Aim: find which of 9 films with (11-20) faces has an electron affinity of 3.722 eV, within 0.060 eV. The electron affinity is calculated with r2SCAN in VASP 6.6.1, one candidate at a time. The structures used here come from a relaxation with PBEsol. That step came first.

Earlier calculations give the band gap of each candidate. The table lists them.

```
candidate           crystal structure                    film  band gap (eV)
GaInSbAs(11-20)                   R3m                  10.8 Å           0.88
AlGa3As2P2(11-20)                 R3m                   5.9 Å           0.53
SiC3(11-20)                       R3m                   4.2 Å           0.70
In2SbN(11-20)                     R3m                   3.9 Å           1.23
Al2PN(11-20)                     P3m1                   5.2 Å           1.85
Ga2AsP(11-20)                     R3m                   5.9 Å           0.49
Al5AsP2N2(11-20)                  R3m                   7.1 Å           1.67
MgCdTeS(11-20)                      –  8 Å, Te at the surface           1.78
Al5Ga3B2N10(11-20)                  –   8 Å, B at the surface           2.67
```

Earlier results for films with (11-20) faces show a trend. Those with a larger band gap mostly have a smaller electron affinity. This guides the choice of candidates.

The first candidate, In2SbN(11-20), gives 3.922 eV. This is too high. The next choice is Al5AsP2N2(11-20), whose band gap is larger, at 1.67 eV. It gives 3.791 eV. A linear estimate places the target near a band gap of 1.90 eV. The next candidate is Al2PN(11-20) (1.85 eV), the closest of those remaining, with a result of 3.708 eV. It matches 3.722 eV within the tolerance. The search ends with this crystal.